The task is to find the share of Co replaced by Pt at which FeCo2Ni (R3m) has a density of 13.53 g/cm³, within 0.30 g/cm³. Each trial is an EAM calculation in LAMMPS. We are restricted to the settings 0, 25, 50 and 75 %, since runs are possible at these and at no others.

At 50 % the calculation gives 12.76 g/cm³. We are below the target, but with only one point we cannot say which way to move. A run at 0 % gives 8.64 g/cm³. The last step went the wrong way, so the next run is on the other side, at 75 %. It gives 14.45 g/cm³. Between 50 % and 75 % there are no further settings, and although their results straddle 13.53 g/cm³, neither is close enough. We report 50 % as the closest, at 12.76 g/cm³. Drawing a straight line between the two results, the target would be met at about 61 %.